**Finding the share of Si replaced by Ge that gives Si3N4 (I-43d) its wanted volume per atom**

For Si3N4 (I-43d), we search for the share of Si replaced by Ge that brings the volume per atom to 9.730 Å³, within 0.090 Å³. Each run uses PBE in VASP 6.6.1. Only the settings 0, 16.7, 66.7, 83.3 and 100 % are available for a run, and the search stays within them.

At 100 %, the first calculation yields 11.598 Å³. The search starts at the end of the available range, but the value there is too high. As a result, every remaining candidate lies on one side, and 83.3 % comes next. It yields 11.276 Å³.

A linear estimate from the last two runs puts the target near 3 %. We run the nearest available setting, 0 %, and obtain 9.755 Å³. This meets the target: at 0 %, the value is 9.755 Å³. In total, the search needs three runs.